Which of 12 crystals of two elements has a bulk modulus of 107.3 GPa, within 6.0 GPa? Candidates were calculated one after another with r2SCAN in VASP. Earlier calculations provide the mean nearest-neighbour distance for every candidate, as given below.

| candidate | mean nearest-neighbour distance (Å) |
|---|---|
| AlMo (Cmmm) | 2.6934 |
| LuAu (CsCl type) | 3.0402 |
| TaN (rock salt) | 2.2020 |
| TiMo (CsCl type) | 2.7344 |
| Nb3Sb (Pm-3n) | 2.7169 |
| HgSe (rock salt) | 2.8748 |
| AlSb (NiAs type) | 2.8633 |
| Al3Cu (Cu3Au type) | 2.7474 |
| YHg (R-3m) | 3.1232 |
| Ga2Ru (Fddd) | 2.5584 |
| SnSe (P4_2/mmc) | 2.8082 |
| Ba3P (P6_3/mcm) | 3.1400 |

In earlier results for crystals of two elements, those with a larger mean nearest-neighbour distance were mostly found to have a lower bulk modulus, and the candidates were selected accordingly. We began with AlMo, whose bulk modulus comes out as 191.2 GPa. Being too high, the value calls for a larger mean nearest-neighbour distance. For HgSe, with 2.8748 Å, the result is 66.6 GPa. From the last two results, a straight line meets the target at a mean nearest-neighbour distance of roughly 2.8155 Å. Among those left, SnSe is nearest with 2.8082 Å, and its result is 34.6 GPa. For SnSe, the value departs from the target despite the rule of thumb, showing that the mean nearest-neighbour distance is not all that matters. We proceeded with the search. Next, Nb3Sb was chosen for its smaller mean nearest-neighbour distance of 2.7169 Å, since the previous value was too low. It yields 180.5 GPa. Assuming a linear relation between the last two points, the target corresponds to a mean nearest-neighbour distance of roughly 2.7627 Å. Among the candidates left, Al3Cu is closest at 2.7474 Å, and it yields 103.5 GPa. This crystal is therefore the one sought, and the search ended after five runs.